Among 12 point defects in crystals that contain zinc, one with a defect formation energy of 2.32 eV, within 0.20 eV, is sought. Calculations with PBE in SIESTA 5.4.2 are run one candidate at a time. The table below shows the maximum shift of a host atom for each candidate. The values come from earlier calculations.

| candidate | crystal structure | defect | max. shift of a host atom (Å) |
|---|---|---|---|
| MgZnO2 | P3m1 | O vacancy (next to 3 Mg and 1 Zn), cell of 35 atoms | 0.30 |
| Mg2ZnO3 | P-3m1 | O vacancy (next to 6 Mg), cell of 23 atoms | 0.01 |
| Zn2CdSeS2 | P3m1 | O interstitial, cell of 25 atoms | 0.66 |
| Zn2CdO3 | P3m1 | Zn vacancy (site 2 of 2), cell of 23 atoms | 0.25 |
| Mg3ZnF8 | Pmmm | Zn-on-Mg antisite (site 2 of 3), cell of 36 atoms | 0.03 |
| CdZnS2 | P3m1 | S vacancy (next to 3 Cd and 1 Zn), cell of 35 atoms | 0.57 |
| ZnCd3S4 | P3m1 | Cd vacancy (site 2 of 3), cell of 31 atoms | 0.22 |
| ZnHgS2 | P3m1 | Hg vacancy, cell of 35 atoms | 0.35 |
| Zn6SeS5 | Cm | H interstitial, cell of 25 atoms | 0.44 |
| Zn2SnO4 | spinel | Zn-on-Sn antisite, cell of 28 atoms | 0.05 |
| ZnCdO2 | P3m1 | Zn interstitial, cell of 37 atoms | 0.28 |
| ZnH2O2 | – | O vacancy, sheet, cell of 34 atoms | 1.13 |

We choose candidates using a trend in earlier results for point defects in crystals that contain zinc. In these, the defect formation energy is mostly lower when the maximum shift of a host atom is larger.

For the O interstitial in Zn2CdSeS2, the first candidate, the calculated defect formation energy is -0.17 eV.

Since the value is too low, we move to a smaller maximum shift of a host atom. The candidate is the Zn vacancy in Zn2CdO3 (0.25 Å), which gives 5.76 eV.

Joining the last two results by a straight line points to a maximum shift of a host atom near 0.49 Å. The H interstitial in Zn6SeS5 is nearest among those left, with 0.44 Å, and gives 2.35 eV.

The result is close enough to the target of 2.32 eV. This crystal is the answer, found after three runs.